The task is to locate the strain along [001] under uniaxial stress at which CsErSe4 (P4/nbm) reaches a density of 5.99 g/cm³, with a tolerance of 0.01 g/cm³. Calculations were done with PBEsol in the unnamed plane-wave code. Runs are available only at -1.6, -0.8, 0, +0.8 and +1.6 %.

At -1.6 %, the starting point, the result is 6.11 g/cm³.

At this stage the value is too high. Given that stretching a crystal usually lowers its density, 0 % is the setting to try. It returns 6.05 g/cm³.

On a linear estimate the target lies at about +1.60 %. Running at the nearest available setting, +1.6 %, yields 5.99 g/cm³.

The result meets the target (5.99 g/cm³) within tolerance. Search complete.

Each run discussed so far appears in the following table, listed in the order it was made.

<table>
<tr><th>strain (%)</th><th>density (g/cm³)</th></tr>
<tr><td>-1.6</td><td>6.11</td></tr>
<tr><td>0</td><td>6.05</td></tr>
<tr><td>1.6</td><td>5.99</td></tr>
</table>